Target: a mean nearest-neighbour distance of 2.7274 Å for AlGa2InSb4 (R3m), within 0.0020 Å. Variable: strain along [0001] under uniaxial stress. Method: SevenNet-0 in SevenNet. Only the following settings are available: -3, -1.5, 0, +1.5 and +3 %.

The search begins at 0 %, with a result of 2.7155 Å.

Because stretching a crystal usually moves its atoms apart and the current value is too low, the next setting to try is +1.5 %. This yields 2.7266 Å. The target was 2.7274 Å. This result is within the tolerance, so the search ends.